Setting the minimum direct gap of Ba2LaNbO6 (C2/m) by variation of strain along [100] under uniaxial stress

The strain along [100] under uniaxial stress giving a minimum direct gap of 4.740 eV ± 0.004 eV for Ba2LaNbO6 (C2/m) is sought. Runs are made with HSE06 in the unnamed plane-wave code. Runs are possible only at the following settings: -2, -1, 0, +1 and +2 %.

The first run is made at 0 %. Result: 4.718 eV.

The value is below the target. A second run at −1 % is made to find the direction and gives 4.740 eV. This meets the target of 4.740 eV within the tolerance. No further runs were made.